Task: among 9 crystals with the cubic perovskite structure, find one with an elastic constant C11 of 89 GPa, within 10 GPa. Each candidate is calculated separately with PBEsol in GPAW. For each candidate, the formation energy was obtained in earlier calculations. The values are collected here.

```
candidate  formation energy (eV/atom)
CsCdF3                         −2.442
MgAgF3                         −2.420
CaTiO3                         −3.162
PbZrO3                         −2.495
CsHfF3                         −2.357
KFeF3                          −2.248
SrHfO3                         −3.372
CsScCl3                        −2.032
PbTiO3                         −2.346
```

For crystals with the cubic perovskite structure, the formation energy and the elastic constant C11 mostly move in opposite directions in earlier results, with a higher formation energy going with a lower elastic constant C11. The choice below follows this. The first candidate is SrHfO3, with an elastic constant C11 of 375 GPa. Since the result is too high, we pick a crystal with a higher formation energy, namely PbTiO3 (−2.346 eV/atom), and get 321 GPa. That is too high, so the next candidate should have a higher formation energy: CsScCl3, with −2.032 eV/atom. It gives 85 GPa. That is within the tolerance, so this crystal is the answer, found after three runs.